### Adjusting the biaxial strain in the (0001) plane to set the volume per atom of TiMoS4 (P-3m1)

To determine at which biaxial strain in the (0001) plane the volume per atom of TiMoS4 (P-3m1) comes to 18.2 Å³ (within 0.1 Å³), we performed a series of PBE+D3(BJ) calculations with VASP. Runs can be carried out only at -1.5, 0, +1.5 and +3 %, with no intermediate settings.

The first run, at 0 %, gives 17.7 Å³. So far the value is too low. It is known that stretching a crystal usually gives it more volume, and the search therefore continues with +3 %, for which we obtain 18.6 Å³. According to a linear estimate from the last two runs, the target is reached at about +1.7 %. At +1.5 %, the closest available setting, we find 18.2 Å³. This value is within the tolerance, so the search ends after three runs.